The task is to find the biaxial strain in its plane that brings the minimum direct gap of ZnH2O2 (single layer) to 3.020 eV, within 0.005 eV, with r2SCAN calculations in the unnamed plane-wave code. No settings other than 0, +0.5, +1 and +2 % were accessible to the calculations.

The first run, at 0 %, gives 2.959 eV. The value from the first run, made at an extreme setting, lies below the target. With the search thus confined to one side, +1 % follows and gives 3.017 eV. The result meets the target of 3.020 eV within the tolerance, so the search stops here.